We look for the strain along [0001] under uniaxial stress at which LuYO3 (P3m1) has a density of 7.808 g/cm³, within 0.005 g/cm³. The runs use MACE-MPA-0 in MACE. Runs can be carried out at 0, +0.8, +1.6 and +2.4 % and at no other setting.

A first calculation at +1.6 % returns 7.744 g/cm³. The last result is too low, and stretching a crystal usually lowers its density. Accordingly, 0 % is tried next. It yields 7.806 g/cm³. The tolerance is met, so no further run is needed.